Determination of the biaxial strain in the (100) plane that sets the strain normal to the plane of Zn2GaCuTe4 (I-42m)

For Zn2GaCuTe4 (I-42m), the biaxial strain in the (100) plane is varied until the strain normal to the plane equals -0.954 % within 0.200 %. Each run uses optB88-vdW in SIESTA 5.4.2. The settings at which a run can be performed are -1.6, -0.8, +0.8 and +1.6 %, and no intermediate values are available.

Run 1 is made at -1.6 %. Result: 1.860 %.

With the result too high, the search turns to the side indicated by physics: a crystal that is stretched in a plane usually gets thinner across it. Accordingly, -0.8 % is run next and returns 0.925 %.

A straight line through the two latest results gives about +0.81 %. The nearest setting that can be used is +0.8 %. It gives -0.974 %.

The result matches -0.954 % within the tolerance. The search ends here.